**Matching a required maximum zone-centre phonon frequency without LO shift within crystals of three elements**

Goal: among 14 crystals of three elements, find one with a maximum zone-centre phonon frequency without LO shift of 125.07 cm⁻¹ within 10.00 cm⁻¹. The maximum zone-centre phonon frequency without LO shift is computed with PBE+D3(BJ) in VASP 6.6.1 for one candidate after another. The candidates and their volumes per atom, taken from earlier calculations, are listed below.

\begin{tabular}{lr}
\hline
candidate & volume per atom (Å³) \\
\hline
HfMoS4 (P2/m) & 18.69 \\
WSeS (P-3m1) & 18.61 \\
Ga4Se3S (Pm) & 23.69 \\
In2Se2S (P-3m1) & 24.63 \\
AlAuBr4 (Cmmm) & 27.44 \\
ZrSeS (P3m1) & 23.08 \\
MgAlSi (P4/nmm) & 17.33 \\
Rb3HI2 (P4/mmm) & 47.29 \\
ZnCdCl4 (C2/m) & 23.10 \\
AlIO (Pmmn) & 19.05 \\
TiAsCl (P3m1) & 20.40 \\
SbAsSe3 (R3m) & 24.19 \\
ZnSn3O4 (I4mm) & 17.05 \\
CdHgI4 (C2/m) & 35.91 \\
\hline
\end{tabular}

Earlier results for crystals of three elements show that those with a larger volume per atom mostly have a lower maximum zone-centre phonon frequency without LO shift. This relation guides the choice among the candidates.

I began with ZnSn3O4. Its maximum zone-centre phonon frequency without LO shift comes out as 550.90 cm⁻¹. The value lies above the target, which points to a larger volume per atom. The next candidate is CdHgI4, with 35.91 Å³, and it yields 122.81 cm⁻¹. The result meets the target value 125.07 cm⁻¹, so this is the crystal I was looking for.